At what pressure does the Young's modulus of CaO (rock salt) reach 223.63 GPa within 2.00 GPa? Runs with PET-OMAD-S in UPET settle this. Calculations are available only at 0, 4, 8, 12 and 16 GPa, so the answer must be chosen from these settings.

At 8 GPa, the starting point, the result is 215.31 GPa. The value is below the target. As a single point gives no direction, the next run is at 0 GPa, which yields 185.58 GPa.

From a linear estimate based on the last two runs, the target should lie near 10.2 GPa. The run at 12 GPa, the nearest available setting, gives 223.14 GPa. The target is reached at 12 GPa, where the value is 223.14 GPa. In all, three runs were needed.